Screening crystals of space group R3m by longitudinal speed of sound

We have 15 crystals of space group R3m and want one whose longitudinal speed of sound is 9.334 km/s, give or take 0.200 km/s. We calculate the longitudinal speed of sound for one candidate after another with MACE-MPA-0 in MACE.

The table gives the mean atomic mass of each candidate, which we know from the start:

| candidate | mean atomic mass (u) |
|---|---|
| CaHfO2 | 62.64 |
| Na4ZnAsP | 37.61 |
| NbSi4C5 | 26.53 |
| ZnHgS2 | 82.52 |
| TlAuP2 | 115.82 |
| Al2NiAg | 55.13 |
| TaNb2AlCo8 | 72.10 |
| GdTlTeSe | 142.05 |
| Ga2In3AsN4 | 61.49 |
| CoNi3Cu4 | 61.15 |
| ZrCoSi2Ge2 | 58.60 |
| Fe2Co2Pt | 84.93 |
| Sc2GaIn2N5 | 45.93 |
| ZnSnAsP | 72.50 |
| RbScPBr | 60.33 |

Here the mean atomic mass helps us. For crystals of space group R3m, earlier results show that a higher mean atomic mass mostly means a lower longitudinal speed of sound, so we pick candidates accordingly.

We begin with ZnHgS2 and get 3.839 km/s. The result is below the target, so we go for a lower mean atomic mass. With NbSi4C5, at 26.53 u, we get 9.267 km/s. This crystal meets 9.334 km/s, and we need to look no further.